Which of 13 lead-doped crystals has a change in volume per atom of 0.85 % (tolerance 0.10 %)? Candidates are evaluated sequentially with PBE in VASP 6.6.1. Earlier calculations give the distance to the site's neighbours of each candidate:

| candidate | crystal structure | defect | mean distance to neighbours (Å) |
|---|---|---|---|
| In2SbP | R3m | Pb-doped, cell of 28 atoms | 2.89 |
| Y3Sc2AlN6 | P3m1 | Pb-doped, cell of 36 atoms | 2.46 |
| TiTaNbC3 | P3m1 | Pb-doped, cell of 24 atoms | 2.35 |
| ScGaN2 | R-3m | Pb-doped, cell of 28 atoms | 2.37 |
| Ga2O3 | R-3c | Pb-doped, cell of 40 atoms | 2.29 |
| Al6GaAs7 | R3m | Pb-doped, cell of 42 atoms | 2.79 |
| Ga6AsN5 | P31m | Pb-doped, cell of 36 atoms | 2.34 |
| KAlTeSe | Fmmm | Pb-doped, cell of 32 atoms | 2.93 |
| TiFeO3 | R3c | Pb-doped, cell of 40 atoms | 2.42 |
| NaLiTa2O6 | R3 | Pb-doped, cell of 40 atoms | 2.60 |
| Sc3In2N5 | C2/m | Pb-doped, cell of 30 atoms | 2.42 |
| Nb | bcc | Pb-doped, cell of 32 atoms | 2.96 |
| GaCd2CuSe4 | I-42m | Pb-doped, cell of 32 atoms | 2.82 |

The selection is guided by earlier results for lead-doped crystals: in these, the change in volume per atom mostly falls as the distance to the site's neighbours rises. For Pb-doped Al6GaAs7, the first candidate, the calculated change in volume per atom is 2.08 %. This is above the target, so the next candidate has a larger distance to the site's neighbours: Pb-doped Nb, with a distance to the site's neighbours of 2.96 Å. It gives 0.88 %. This crystal is therefore identified as the one sought, and no further candidates are examined.